Of 12 crystals of three elements, one with an effective electron mass of 0.579 mₑ, within 0.030 mₑ, is sought. Each candidate is calculated in turn with vdW-DF-cx in SIESTA. The minimum direct gap of each candidate is known from earlier calculations:

```
candidate,structure,minimum direct gap (eV)
ZnSnO3,Amm2,0.510
OsSnSe,Pmn2_1,0.806
K3LaBr6,Fm-3m,3.927
Ga4TeSe3,P3m1,0.479
Mg2PI,R3m,1.151
Cu2CN2,I4/mmm,1.395
MgZn3Te4,P3m1,1.317
AgSbCl4,C2/m,1.506
CaMgGe,half-Heusler,1.370
Hf3TiO8,I-42m,3.512
ScAgO2,P6_3/mmc,2.551
GaCuS2,R-3m,1.379
```

Among crystals of three elements, a larger minimum direct gap has mostly gone with a larger effective electron mass in earlier results. The choice of candidate follows this trend. Run 1, Mg2PI: 0.188 mₑ. The result falls short of the target. Next: AgSbCl4, whose minimum direct gap is larger (1.506 eV). Result: 0.800 mₑ. Estimate (straight line, last two results): minimum direct gap of 1.378 eV. Remaining candidate closest to it: GaCuS2, 1.379 eV. Result: 0.317 mₑ. Too low. Next candidate, larger in minimum direct gap: Cu2CN2 (1.395 eV), with 0.606 mₑ. The result matches the target 0.579 mₑ, so this is the crystal looked for. The search stops after four runs.